Among 16 crystals that contain vanadium, a crystal with a density of 8.98 g/cm³ within 0.20 g/cm³ is sought. The density is calculated for one candidate at a time, with PBEsol in VASP.

For every candidate, the mean atomic mass is available in advance, as listed here.

| candidate | mean atomic mass (u) |
|---|---|
| BaVS3 (P6_3/mmc) | 57 |
| Nb3VC2N2 (R3m) | 48 |
| VAl2Fe4W (P4/mmm) | 64 |
| TiNbV2O8 (Cmm2) | 31 |
| Ca2VInO6 (P4/mmm) | 34 |
| Ti3VC2N2 (Cm) | 31 |
| TaNb4VC2N4 (Cm) | 57 |
| VWGe4 (C2/m) | 88 |
| Nb2VN3 (R32) | 46 |
| Mg3V2As3 (R32) | 50 |
| HfTiNbVO8 (Pmmm) | 42 |
| Li8VO6 (R-3) | 13 |
| V6FeNi (Pm-3) | 53 |
| ZrVSi4 (P2) | 42 |
| Hf2VN3 (P2_1/m) | 75 |
| VZn3N3 (P6_3/mmc) | 41 |

Among crystals that contain vanadium, a higher mean atomic mass has mostly gone with a higher density in earlier results. The choice of candidate is guided by this.

The search starts with TiNbV2O8, which gives 4.94 g/cm³.

A higher mean atomic mass is sought because the last value is too low. The candidate VAl2Fe4W (64 u) is taken and gives 9.10 g/cm³.

This result is close enough to 8.98 g/cm³, and the crystal is taken as the one sought. In total, two runs were made.